This brief looks for the share of K replaced by Cs at which KCl (rock salt) has a mean nearest-neighbour distance of 3.3111 Å, to within 0.0200 Å. The calculations use PBEsol and are run with Quantum ESPRESSO. For reference, the available settings are 0, 25, 50, 75 and 100 %, and no others.

We begin at 100 %, which gives 3.4444 Å. A value above the target at the outermost setting leaves settings on one side only. The next, 75 %, yields 3.3853 Å.

The last two points define a straight line that meets the target at about 44 %. At 50 %, the closest available setting, the value is 3.3134 Å. This lies within the tolerance, so the search ends after three runs.